Finding the biaxial strain in the (0001) plane that gives SiC (P6_3mc) the wanted strain normal to the plane

Using PBE in GPAW 26.7.0, we look for the biaxial strain in the (0001) plane at which the strain normal to the plane of SiC (P6_3mc) equals −0.307 % to within 0.030 %. Keep in mind that calculations are available only at -1.5, -0.75, +0.75 and +1.5 %, so the answer has to be one of these settings.

We start at −1.5 % and obtain 0.317 %. So far the result is too high. Recall that a crystal that is stretched in a plane usually gets thinner across it. Following that, we try −0.75 % next and obtain 0.155 %. From the last two runs, a linear estimate gives roughly +1.39 %. The closest available choice is +1.5 %, where we find −0.293 %. This meets the target of −0.307 % within the tolerance, so no further runs are needed.